**Finding the pressure that gives FeCo2Ni3 (C2/m) a target lattice parameter b**

We look for the pressure that brings the lattice parameter b of FeCo2Ni3 (C2/m) to 3.373 Å, with a tolerance of 0.006 Å. Each run uses PET-OMat-S in UPET. You can run the calculation only at 0, 5, 10 and 20 GPa.

The first run, at 0 GPa, gives 3.486 Å.
So far the result is too high. We know that pressure usually shortens the lattice parameters. This tells us which side to search, and the next run uses 10 GPa, which gives 3.417 Å.
From a linear estimate, the target lies at about 16.4 GPa. You run the nearest setting, 20 GPa, which gives 3.374 Å.
The run at 20 GPa gives 3.374 Å, close enough to 3.373 Å. You stop here after three runs.